The search covers 16 crystals that contain magnesium and seeks a band gap of 1.61 eV, within 0.20 eV. Each step is one PBEsol calculation in GPAW 26.7.0.

Each candidate's mean nearest-neighbour distance, as found in earlier calculations, is given in the table.

```json
[
  {"candidate": "Mg3AsP", "structure": "Cmme", "mean nearest-neighbour distance (Å)": 2.605},
  {"candidate": "Mg3ZnSe2S2", "structure": "Fmm2", "mean nearest-neighbour distance (Å)": 2.415},
  {"candidate": "SrCaMg4", "structure": "P6_3mc", "mean nearest-neighbour distance (Å)": 3.284},
  {"candidate": "Mg3As2", "structure": "Pn-3m", "mean nearest-neighbour distance (Å)": 2.668},
  {"candidate": "MgCoO2", "structure": "R-3m", "mean nearest-neighbour distance (Å)": 2.085},
  {"candidate": "Mg8SiSn3", "structure": "Pm-3m", "mean nearest-neighbour distance (Å)": 2.826},
  {"candidate": "MgTiH3", "structure": "Cmcm", "mean nearest-neighbour distance (Å)": 1.874},
  {"candidate": "Mg2TiO4", "structure": "I-42d", "mean nearest-neighbour distance (Å)": 1.866},
  {"candidate": "MgTa2O6", "structure": "P4_2/mnm", "mean nearest-neighbour distance (Å)": 1.992},
  {"candidate": "Mg5HgTe5S", "structure": "Cm", "mean nearest-neighbour distance (Å)": 2.680},
  {"candidate": "MgCd3TeSe2S", "structure": "Pm", "mean nearest-neighbour distance (Å)": 2.567},
  {"candidate": "MgPbSb4O12", "structure": "P-31m", "mean nearest-neighbour distance (Å)": 2.035},
  {"candidate": "Li4Mg", "structure": "C2/m", "mean nearest-neighbour distance (Å)": 2.876},
  {"candidate": "Mg4TiSnO8", "structure": "P2/m", "mean nearest-neighbour distance (Å)": 2.009},
  {"candidate": "MgCd2S3", "structure": "Imm2", "mean nearest-neighbour distance (Å)": 2.469},
  {"candidate": "Ca2MgP2O8", "structure": "R-3m", "mean nearest-neighbour distance (Å)": 1.695}
]
```

Earlier results for crystals that contain magnesium show that those with a larger mean nearest-neighbour distance mostly have a smaller band gap. This guides the choice. First candidate: Mg2TiO4, with 4.27 eV. The result is above the target. A larger mean nearest-neighbour distance is needed, so Mg3As2 (2.668 Å) comes next and gives 0.61 eV. A straight line through the last two results puts the target at a mean nearest-neighbour distance of about 2.449 Å. Of those left, MgCd2S3 (2.469 Å) is nearest and gives 1.67 eV. This matches the target of 1.61 eV, so this crystal is the one sought. The search ends after three runs.